## Screening crystals of space group C2 for minimum direct gap

This section identifies which of 12 crystals of space group C2 has a minimum direct gap of 0.751 eV, within 0.100 eV. The minimum direct gap is calculated for one candidate at a time with PBE in GPAW. The candidates and their previously known mean atomic mass are as follows.

```
candidate    mean atomic mass (u)
Hf3GeO8                        61
GePb2O6                        65
Al3Ga2InSb6                    89
Nb2S5                          49
Al7As4P3                       42
MgHg3Ge2Se8                   100
GeO2                           35
MgTi2Hg3Se8                    97
Si2SnO6                        30
CdHg5Se6                      132
Mg2SiSnAs4                     62
Si3SnO8                        28
```

In earlier work on crystals of space group C2, crystals with a higher mean atomic mass were mostly found to have a smaller minimum direct gap. The search uses this tendency to select candidates. The initial calculation, for MgHg3Ge2Se8, yields 0.562 eV. As the result falls short of the target, the next candidate has a lower mean atomic mass. This is MgTi2Hg3Se8, at 97 u, which gives 0.611 eV. The value lies below the target. The search therefore moves to Al3Ga2InSb6, with a lower mean atomic mass of 89 u, and obtains 0.381 eV. For Al3Ga2InSb6, the value departs from the target rather than approaching it. The mean atomic mass thus accounts for only part of the variation, and further candidates are needed. Since the result is too low, GePb2O6 is chosen next for its lower mean atomic mass (65 u). Its calculation yields 0.408 eV. This is too low, so a crystal with a lower mean atomic mass is taken next: Hf3GeO8, whose mean atomic mass is 61 u. It gives 4.505 eV. A result above the target calls for a crystal with a higher mean atomic mass. The next candidate, Mg2SiSnAs4 (62 u), gives 0.838 eV. This crystal is therefore the one sought, and the search ends.